The question here is which of the 9 films with (10-10) faces comes to a surface energy of 1.48 J/m², to within 0.04 J/m². Calculations are done one candidate at a time, with PBE in Quantum ESPRESSO.

The candidates and their mean nearest-neighbour distances, as obtained in earlier calculations, are as follows:

```
candidate       crystal structure    film  mean nearest-neighbour distance (Å)
BN(10-10)                wurtzite  19.9 Å                               1.5381
TaNb2N3(10-10)              P-62m   4.5 Å                               2.0279
WMoC2(10-10)                P-3m1   7.6 Å                               2.1415
Al3Pt2(10-10)               P-3m1   3.7 Å                               2.4818
Zr2HfN3(10-10)              P-3m1   8.4 Å                               2.1572
Ti2O(10-10)             CdI2 type   7.7 Å                               2.0630
Pb4SeS3(10-10)               R-3m   3.7 Å                               2.6826
TiMoN2(10-10)               P-3m1   7.4 Å                               2.0813
HfTi2N3(10-10)              P-3m1  10.7 Å                               2.0599
```

Earlier results for films with (10-10) faces show that those with a larger mean nearest-neighbour distance mostly have a lower surface energy, and this guided the choice of candidates.

The search begins with Ti2O(10-10), whose surface energy comes out at 2.60 J/m². As the result exceeds the target, the next candidate has a larger mean nearest-neighbour distance. Pb4SeS3(10-10) (2.6826 Å) yields 0.38 J/m². On a linear estimate the target corresponds to a mean nearest-neighbour distance of about 2.3756 Å. Among those left, Al3Pt2(10-10) lies closest with 2.4818 Å. Its result is 1.85 J/m². The search was closed at this point. Its rule, together with the values found so far, narrows the mean nearest-neighbour distance of the crystal sought to between 2.4818 Å and 2.6826 Å. None of the candidates still untried lies within that range, and the closest result remains Al3Pt2(10-10)'s, at 1.85 J/m².